### A crystal with the wanted electron affinity among films that contain arsenic

I looked for an electron affinity of 4.7 eV, within 0.1 eV, among 9 films that contain arsenic. Each candidate was calculated in turn, using r2SCAN+rVV10 in the unnamed plane-wave code. All crystal structures come from an earlier relaxation with PBEsol.

These are the band gaps from earlier calculations, one per candidate.

| candidate | crystal structure | film | band gap (eV) |
|---|---|---|---|
| GaIn3AsN3(11-20) | P3m1 | 5.4 Å | 0.2 |
| Ga5Sb3AsN(100) | – | 8 Å, N at the surface | 1.0 |
| In3AsPN(11-20) | P3m1 | 4.0 Å | 1.9 |
| AlInAsP(11-20) | R3m | 12.2 Å | 1.3 |
| Ga5Sb3As2(100) | – | 8 Å, As at the surface | 1.0 |
| AlGa4SbAs4(010) | Cm | 6.1 Å | 0.3 |
| Mg2As2O7(110) | C2/m | 10.2 Å | 4.1 |
| Ga5Sb3AsP(100) | – | 8 Å, P at the surface | 1.0 |
| AlIn4As2P3(11-20) | R3m | 6.2 Å | 0.8 |

Among films that contain arsenic, a larger band gap mostly goes with a smaller electron affinity. That guides the choice here. I started with AlInAsP(11-20), which gave 4.1 eV. The value was too low, so the next candidate needed a smaller band gap. GaIn3AsN3(11-20) has 0.2 eV. Its result was 4.7 eV. This one fits, so I stopped here.